### Selection by extinction coefficient at 589 nm from crystals of space group P4/mmm

Among 8 crystals of space group P4/mmm, which one has an extinction coefficient at 589 nm of 0.209 to within 0.020? I find out by calculating candidates one by one with mTASK, in VASP 6.6.1. The structures used here had been relaxed beforehand with r2SCAN, not with the method of the calculations themselves.

The following table collects the band gaps of the candidates, taken from earlier calculations.

| candidate | band gap (eV) |
|---|---|
| CaMg2SbN | 1.2 |
| CaMg2BiN | 0.9 |
| CaMg2AsN | 1.4 |
| SrCaRu2O6 | 0.0 |
| CdHgS2 | 0.0 |
| SrCaZr2O6 | 4.9 |
| CaMg2PN | 1.7 |
| SrCaSn2O6 | 3.1 |

The choice is guided by a trend seen earlier for crystals of space group P4/mmm. Where the band gap is larger, the extinction coefficient at 589 nm is mostly lower. For SrCaRu2O6, the first candidate, the result is 0.435. That is too high, so I turn to a crystal with a larger band gap: CaMg2PN, whose band gap is 1.7 eV. It gives 0.153. A straight line through the last two results puts the target at a band gap of about 1.4 eV. Of the candidates left, CaMg2AsN comes nearest with 1.4 eV, and it gives 0.216. This crystal meets the target of 0.209, so the search ends here.